At which strain along [010] under uniaxial stress does the volume per atom of Ti8CN3 (P2/m) reach 12.65 Å³, within 0.02 Å³? This is answered here by calculations with r2SCAN in VASP 6.6.1. The data set covers the settings 0, +1.5, +3 and +4.5 % and no others.

A first calculation at 0 % yields 12.53 Å³. Because stretching a crystal usually gives it more volume, a result that is too low tells us which side to search on. The next run uses +3 % and gives 12.74 Å³. From the last two runs, a linear estimate places the target at roughly +1.7 %. The next run is at +1.5 %, the closest available setting, and yields 12.64 Å³. This is within the tolerance, so the search ends here.